The question here is which biaxial strain in the (0001) plane brings the minimum direct gap of GeSiC2 (P3m1) to 2.971 eV, within 0.004 eV. We answer it with PBEsol calculations in Quantum ESPRESSO 7.5. The choice is limited to the settings that can actually be calculated, namely -1, 0, +1 and +2 %.

The first run, at 0 %, gives 3.005 eV.

It is too high so far, but one run alone cannot tell us which way to move. A second run at -1 % gives 3.018 eV.

On a straight line through the last two points, the target sits at about +2.6 %. The closest setting available is +2 %, with a result of 2.929 eV.

A straight line through the last two runs reaches the target at about +0.6 %. The nearest available setting is +1 %, which gives 2.974 eV.

That is close enough, and the search ends.